Screening films with (110) faces for a target minimum direct gap

Which of 14 films with (110) faces has a minimum direct gap of 1.466 eV within 0.100 eV? The minimum direct gap is calculated with PBEsol in the unnamed plane-wave code, one candidate at a time. The table lists the mean nearest-neighbour distance of each candidate from previous calculations.

```
candidate	crystal structure	film	mean nearest-neighbour distance (Å)
Ca2Ge3O8(110)	C2/m	10.3 Å	1.89
Cs2SiF6(110)	Fm-3m	6.3 Å	1.99
ZrTiO4(110)	C2/m	3.7 Å	1.85
LaTaO4(110)	Cmc2_1	11.4 Å	1.99
Pb2SeS(110)	P4mm	9.2 Å	2.82
CdS(110)	zinc blende	14.4 Å	2.49
Cd2SeS(110)	P4/mmm	5.5 Å	2.65
CdPb4Te5(110)	I4/m	21.2 Å	3.02
GaN(110)	–	10 Å, Ga at the surface	1.90
BeSnP2(110)	I-42d	5.7 Å	2.22
InAgS2(110)	Pna2_1	10.6 Å	2.41
AlGaInP3(110)	C222_1	10.6 Å	2.37
GaP(110)	zinc blende	13.5 Å	2.34
TaGaO4(110)	I4_1/amd	9.1 Å	1.87
```

Previous results for films with (110) faces link a larger mean nearest-neighbour distance mostly to a smaller minimum direct gap, and the choice is based on this.

The search begins with LaTaO4(110), with a minimum direct gap of 3.979 eV.

Too high. The next candidate has a larger mean nearest-neighbour distance: CdS(110), at 2.49 Å, gives 1.407 eV.

This crystal matches the target of 1.466 eV within tolerance and is the one sought, found after two runs.